## Screening crystals that contain nickel for a target Debye temperature

Sought here is a crystal among 13 crystals that contain nickel with a Debye temperature of 590.13 K, within 10.00 K. Values come from PET-OMAD-S in UPET 0.3.1, one candidate at a time. Listed below: the known mean atomic mass of all candidates.

| candidate | mean atomic mass (u) |
|---|---|
| Ni4Mo (I4/m) | 66.14 |
| NiH (rock salt) | 29.85 |
| Ni4Si3Ge (R3) | 48.96 |
| LaNi2 (cubic Laves) | 85.43 |
| Al4Ni3Pt (Im-3m) | 59.89 |
| Sc3NiPt2 (P-3m1) | 97.29 |
| LuYNi2Sb2 (P-4m2) | 104.13 |
| Ni3S2 (R32) | 48.04 |
| Al3Ni2 (P-3m1) | 39.67 |
| Ni3Se2 (R32) | 66.80 |
| NiCu3 (P-6m2) | 62.33 |
| MgNi3B (Pm-3m) | 42.24 |
| K2NiCl4 (P4/mmm) | 39.81 |

Among crystals that contain nickel, earlier results show that a higher mean atomic mass mostly goes with a lower Debye temperature, and the choice follows this.

A first calculation, for K2NiCl4, returns 194.29 K.

Too low. Turning to a lower mean atomic mass, the next candidate is NiH (29.85 u), which gives 656.08 K.

From the last two results, a straight line points to a mean atomic mass near 31.27 u. Running Al3Ni2, at 39.67 u, gives 586.54 K.

With a result matching 590.13 K, this crystal is the one looked for. It took three runs.